Finding the biaxial strain in its plane that gives MoTeSe (single layer) a chosen film height

We want to find the biaxial strain in its plane at which MoTeSe (single layer) has a film height of 3.44 Å, within 0.01 Å. To find it, we use calculations with PBEsol, carried out in VASP. Calculations are available only at the following settings: 0, +1.2, +2.4 and +4.8 %.

The first run, at 0 %, gives 3.47 Å.

Since the first run already sat at one end of the range of settings and its value was too high, the remaining candidates all lie on one side of it. Of these, +1.2 % comes next, and it gives 3.44 Å. This is within the tolerance of the target, so the search ends here.